# Adjusting pressure to reach a set lattice parameter c in LiYZn6P5 (I4mm)

For LiYZn6P5 (I4mm), the pressure was sought at which the lattice parameter c equalled 30.47 Å to within 0.02 Å. The runs used LDA in SIESTA 5.4.2. Only the settings 0, 0.5, 1 and 1.5 GPa were available for the runs.

The first run, at 0 GPa, gave 30.87 Å. Because pressure usually shortens the lattice parameters, a result that was too high indicated which side to search next. The workflow ran 1 GPa and obtained 30.60 Å.

A linear estimate from the last two runs put the target at about 1.48 GPa, so the next run was made at the nearest available setting, 1.5 GPa. It gave 30.46 Å. This met the tolerance, and no further runs were needed. In total, three runs were made.

The table below lists every run described above, in the order in which it was carried out.

\begin{tabular}{lr}
\hline
pressure (GPa) & c (Å) \\
\hline
0 & 30.87 \\
1 & 30.60 \\
1.5 & 30.46 \\
\hline
\end{tabular}